The task is to find the strain along [111] under uniaxial stress at which the transverse strain of ScAl2 (cubic Laves) reaches 0.16 %, within 0.03 %. We answer it with PBEsol calculations in the unnamed code. Here the available settings are -1.5, -0.75, +0.75 and +1.5 %, and results exist for no others.

The search opens with a run at -1.5 %, which gives 0.31 %. The result up to now is too high. It is known that a crystal that is stretched in one direction usually shrinks across it, so the setting should be changed in that sense, and we therefore try +0.75 %, obtaining -0.15 %. A straight line through the last two runs reaches the target at about -0.77 %. The nearest available setting is -0.75 %, which gives 0.16 %. Since this lies within the tolerance of the target value, we stop here, having made three runs in total.